For Mg3ZnO4 (Cmmm), the share of O replaced by S giving a formation energy of -1.93 eV/atom within 0.06 eV/atom is located by calculations with PBEsol in VASP. Calculations are available only at the following settings: 0, 25, 50, 75 and 100 %.

The search starts at 75 %, with a result of -1.51 eV/atom. Being too high, and with the direction not yet known from one run, the result calls for a second run at 50 %. This gives -1.53 eV/atom.

The direction was correct but the step too small. Continuing to 0 % gives -2.47 eV/atom. Linear estimation from the last two runs places the target near 29 %. The closest available setting, 25 %, gives -1.97 eV/atom. This lies within the tolerance of the target value, and the search ends here.

The runs described above are given in the table below in chronological order.

```json
[
  {"share replaced (%)": 75, "formation energy (eV/atom)": -1.51},
  {"share replaced (%)": 50, "formation energy (eV/atom)": -1.53},
  {"share replaced (%)": 0, "formation energy (eV/atom)": -2.47},
  {"share replaced (%)": 25, "formation energy (eV/atom)": -1.97}
]
```